Goal: find which of 8 crystals of space group C2/m that contain palladium has a transverse speed of sound of 2.22 km/s, within 0.02 km/s. The transverse speed of sound is calculated for one candidate at a time with EAM in LAMMPS 22 Jul 2025.

Earlier calculations give the mean nearest-neighbour distance of every candidate:

```
candidate   mean nearest-neighbour distance (Å)
FePd                                       2.57
Co5Pd2                                     2.51
Fe4NiPd2Pt                                 2.60
Ni12Pd2Pt                                  2.50
FeNi4Pd2                                   2.51
Fe2PdPt                                    2.61
Co3Pd                                      2.54
AgAuPd2                                    2.79
```

Among crystals of space group C2/m that contain palladium, a larger mean nearest-neighbour distance has mostly gone with a lower transverse speed of sound in earlier results, so that guides which candidate to try.

First candidate: Co5Pd2, with a transverse speed of sound of 2.36 km/s. That is too high, so the next candidate should have a larger mean nearest-neighbour distance: FePd, with 2.57 Å, which gives 2.28 km/s. The last two results give a linear estimate of about 2.61 Å for the mean nearest-neighbour distance. Among the remaining crystals Fe2PdPt is closest, at 2.61 Å. It gives 2.00 km/s. Linear estimate from the last two results: a mean nearest-neighbour distance of about 2.58 Å. Next is Fe4NiPd2Pt (2.60 Å), the closest left, with 2.13 km/s. Ending the search here. From the results so far and the guiding rule, the wanted crystal should have its mean nearest-neighbour distance between 2.57 Å and 2.60 Å. No candidate left untried falls between these values. Closest so far: FePd at 2.28 km/s.